### Screening crystals that contain tantalum by product of resistivity and mean free path

There are 11 crystals that contain tantalum to choose from. We want one whose product of resistivity and mean free path is 5.05 ×10⁻¹⁶ Ω m², to within 0.30 ×10⁻¹⁶ Ω m². The product of resistivity and mean free path is calculated for each candidate in turn, with the unnamed code at the r2SCAN level.

The volume per atom of every candidate is already known from earlier calculations. Here they are.

| candidate | structure | volume per atom (Å³) |
|---|---|---|
| TaPd | P4/nmm | 16.39 |
| TaPd2 | Immm | 15.55 |
| TaNi | P4/nmm | 14.25 |
| Ta3Ru | Fm-3m | 16.61 |
| TaRh | P4/nmm | 16.03 |
| TaNb2CN2 | Amm2 | 11.03 |
| Ta3Mo | Fm-3m | 17.30 |
| TaPt | P4/nmm | 16.70 |
| TaAu | P4/mmm | 17.30 |
| Ta3Nb | Fm-3m | 18.04 |
| TaNi2Si2 | I4/mmm | 12.65 |

In earlier results for crystals that contain tantalum, candidates whose volume per atom is larger mostly have a product of resistivity and mean free path that is smaller. We rely on this when choosing.

We start with Ta3Ru. The result is 10.23 ×10⁻¹⁶ Ω m².

The result is above the target. The next candidate should have a larger volume per atom. We take Ta3Nb, whose volume per atom is 18.04 Å³, and get 4.26 ×10⁻¹⁶ Ω m².

Too low. We move to a smaller volume per atom and try Ta3Mo (17.30 Å³). The result is 4.99 ×10⁻¹⁶ Ω m².

The result is close enough to the target. So this crystal is the one we wanted.